To settle which pressure yields a density of 1.84 g/cm³ for CaH2 (fluorite), within 0.01 g/cm³, a series of AM05 calculations was run in ABINIT 10.8.3. Runs are available at 0, 1.5, 3 and 4.5 GPa and at no other settings.

The search begins at 0 GPa, where the result is 1.78 g/cm³. It is known that pressure raises the density. Since the value found so far is too low, the search shifts accordingly to 1.5 GPa, where the result is 1.84 g/cm³. The result sits close enough to the target to count as a hit, and the search finishes after two runs.